Finding a target surface energy among films with (11-20) faces

I looked among 10 films with (11-20) faces for a surface energy of 1.5 J/m², within 0.1 J/m². The surface energy was calculated for one candidate after another, with PET-OMat-S in UPET. The table below lists the mean nearest-neighbour distance of each candidate, taken from earlier calculations.

| candidate | crystal structure | film | mean nearest-neighbour distance (Å) |
|---|---|---|---|
| Pb2SeS(11-20) | R-3m | 6.5 Å | 2.8309 |
| GaIn3AsN3(11-20) | P3m1 | 8.9 Å | 2.1574 |
| LaGaO3(11-20) | R-3c | 5.6 Å | 2.0226 |
| ZnCdTeSe(11-20) | P3m1 | 4.4 Å | 2.5137 |
| AlInSbAs(11-20) | R3m | 8.6 Å | 2.5933 |
| MgHg2S3(11-20) | P3m1 | 4.1 Å | 2.4416 |
| AlWN2(11-20) | P3m1 | 8.9 Å | 1.8929 |
| CdSnTe3(11-20) | R3m | 6.5 Å | 2.8001 |
| BN(11-20) | wurtzite | 8.9 Å | 1.5114 |
| InCuO2(11-20) | P3m1 | 6.9 Å | 1.9773 |

I relied on a trend seen in earlier results for films with (11-20) faces: where the mean nearest-neighbour distance is larger, the surface energy mostly falls. My first calculation was for Pb2SeS(11-20). The result is 0.5 J/m². Since the result is too low, the next candidate has a smaller mean nearest-neighbour distance. I chose GaIn3AsN3(11-20) (2.1574 Å), which gives 0.4 J/m². The result for GaIn3AsN3(11-20) moved away from the target, against the rule of thumb, so the mean nearest-neighbour distance is not all that counts. I continue the search. Since the result is too low, the next candidate has a smaller mean nearest-neighbour distance. I chose BN(11-20) (1.5114 Å), which gives 2.3 J/m². The linear estimate from the last two results is a mean nearest-neighbour distance of about 1.7834 Å. Among the remaining crystals, AlWN2(11-20) with 1.8929 Å is nearest, and its result is 1.5 J/m². I therefore take this crystal as the answer to the search, after four runs in total.